# Locating the biaxial strain in the (0001) plane at which BN (P6_3/mmc) reaches a set minimum direct gap

We search for the biaxial strain in the (0001) plane that brings the minimum direct gap of BN (P6_3/mmc) to 3.37 eV, allowing 0.01 eV, using non-SCC DFTB+LJ in DFTB+ 25.1. Before these calculations, all structures were relaxed with a different method, r2SCAN+rVV10. Calculations can be done at -1.5, 0, +1.5 and +3 % only, which sets the resolution of the answer.

We start at 0 % and obtain 3.40 eV.

This is too high, and one run does not show which way to go. A second run at +1.5 % gives 3.37 eV. Two runs were needed. The final run at +1.5 % gives 3.37 eV, which meets the target.